## Crystals of space group Cmcm with a prescribed volume per atom

A volume per atom of 24.54 Å³, within 0.40 Å³, is sought among 12 crystals of space group Cmcm, calculating the candidates one by one with PBEsol in the unnamed code. The table gives the known mean atomic mass of each candidate.

```
candidate,mean atomic mass (u)
Ti3O5,28
LiCuO,29
HfPb2,198
InAg2,110
FeNiSi,48
SnPbO3,75
ZrTiGe,71
CaRuO3,38
NiB,35
ZrTiSi,56
TiV2C,40
SrCoTeO,73
```

For crystals of space group Cmcm, earlier results show that a higher mean atomic mass mostly goes with a larger volume per atom, and this guides the choice.

Starting with FeNiSi, the result is 10.68 Å³.

The result is too low, which points to a higher mean atomic mass. The next candidate is therefore HfPb2, with a mean atomic mass of 198 u, and it gives 24.45 Å³.

The result meets the target of 24.54 Å³ within the tolerance, so this is the crystal sought.